For CdTe (zinc blende), we look for the pressure that gives a band gap of 0.886 eV within 0.010 eV. Each run is a calculation with PBEsol in Quantum ESPRESSO. Only the settings 0, 1, 2 and 4 GPa can be used in the calculations.

Starting at 0 GPa, the value comes out as 0.644 eV. An extreme setting was tried first. Its result falls short of the target, which leaves settings on one side only. Next: 1 GPa, with 0.711 eV. A straight line through the last two runs reaches the target at about 3.6 GPa. The nearest available setting is 4 GPa, which gives 0.881 eV. With this value the target of 0.886 eV is met within the tolerance, and the search is finished.